**Minimum direct gap of CdS (wurtzite) as a function of thickness of a film with (11-20) faces**

Problem: at which thickness of a film with (11-20) faces does the minimum direct gap of CdS (wurtzite) reach 3.44 eV, within 0.03 eV? Calculations with PBE0@PBE in GPAW 26.7.0 answer this. The geometries come from an earlier relaxation with PBE. Runs can be carried out at 4.2, 6.3, 8.4 and 10.5 Å and at no other setting.

The search begins at 4.2 Å, where the value is 3.98 eV.

The first run lies at a limit of the range, and its result is too high. Only one direction is left. The run at 8.4 Å gives 3.43 eV. The result lies within the tolerance, and the search stops here, after two runs.